## Finding a chosen density among crystals that contain arsenic

Here we look for a crystal among 13 crystals that contain arsenic with a density of 5.1 g/cm³, within 0.1 g/cm³, calculating the density with PBE in VASP 6.6.1 candidate by candidate. Below is the mean atomic mass of each candidate, known beforehand.

| candidate | structure | mean atomic mass (u) |
|---|---|---|
| AlGaIn2As2P2 | Pm | 67.27 |
| AgHgAsS3 | Cc | 79.93 |
| NaAlAsI | Fmmm | 62.95 |
| Y2AsTe2S | P-3m1 | 90.00 |
| Al3As2N | P3m1 | 40.80 |
| BaMgAs | I4/mmm | 78.85 |
| AlGa2SbAs2 | Cm | 73.01 |
| Sr2Ge2As3Cl3 | Cm | 65.16 |
| Al2Ga3As3N2 | R3m | 51.59 |
| CaCdAsBr | Pmm2 | 76.83 |
| HfAs | rock salt | 126.71 |
| MgAgAsS3 | Cc | 50.55 |
| Y2AsPO8 | I-4m2 | 34.31 |

Earlier results for crystals that contain arsenic show that those with a higher mean atomic mass mostly have a higher density, which helps guide the choice. The first candidate is CaCdAsBr, and its density comes out as 3.5 g/cm³. That is too low, so the next candidate has a higher mean atomic mass: Y2AsTe2S, with 90.00 u. It gives 5.8 g/cm³. The last two results, joined by a straight line, suggest a mean atomic mass of about 85.99 u. Next is therefore AgHgAsS3, at 79.93 u, the nearest remaining candidate, giving 5.6 g/cm³. That is too high, so the next candidate has a lower mean atomic mass: BaMgAs, with 78.85 u. It gives 4.0 g/cm³. After four runs, the search ends without a match. The results so far and the rule that guided the search point to a mean atomic mass between 78.85 u and 79.93 u, but none of the untried candidates falls in that range. The closest result was that of AgHgAsS3, at 5.6 g/cm³.